### Finding the biaxial strain in the (110) plane at which Ba2LuCu3O6 (P4/mmm) reaches a wanted volume per atom

At which biaxial strain in the (110) plane does the volume per atom of Ba2LuCu3O6 (P4/mmm) reach 15.13 Å³, within 0.04 Å³? We answer this with PET-OMat-S calculations in UPET 0.3.1. Runs can be performed at -2, -1, 0, +1 and +2 %, but not at any intermediate setting.

At +1 %, the first result is 15.26 Å³. The value we have is too high, and stretching a crystal usually gives it more volume. This places the next run at 0 %, which returns 15.04 Å³. The search ends without a match. Results for 0 % and +1 %, two adjacent settings, enclose 15.13 Å³ but both miss the tolerance. We report 0 %, at 15.04 Å³, as the closest, and estimate from a straight line that the target would be reached at about +0.4 %.